This search goes through 11 crystals that contain selenium to find one with a band gap of 1.09 eV within 0.04 eV. The calculations use PBEsol+D3(BJ) in SIESTA 5.4.2, one crystal at a time. Previous calculations have established the formation energy of each candidate. These values are collected here.

```
candidate      structure  formation energy (eV/atom)
Cu2ZnSnSe4           I-4                       -0.21
Ga2SeS               R3m                       -0.64
Hg2SeS              P3m1                       -0.24
In2SeS               R3m                       -0.54
Zn2Cu4GeSnSe8         C2                       -0.19
Mg2HgTe2Se         I-4m2                       -0.63
AlHgAsSe             R3m                       -0.32
Cd2Hg6SeS7            Cm                       -0.40
Al2SeS               R3m                       -0.77
Cd2TeSe           Pmn2_1                       -0.34
Mg2SeS              P3m1                       -1.35
```

Earlier results for crystals that contain selenium show that those with a higher formation energy mostly have a smaller band gap. This guides the choice of the next candidate.

1. We start with Cd2Hg6SeS7, which gives 0.00 eV.
2. That is below the target, so we choose Al2SeS, whose formation energy of -0.77 eV/atom is lower. It gives 1.06 eV.

Since this is within the tolerance of the target, no further crystals need to be examined.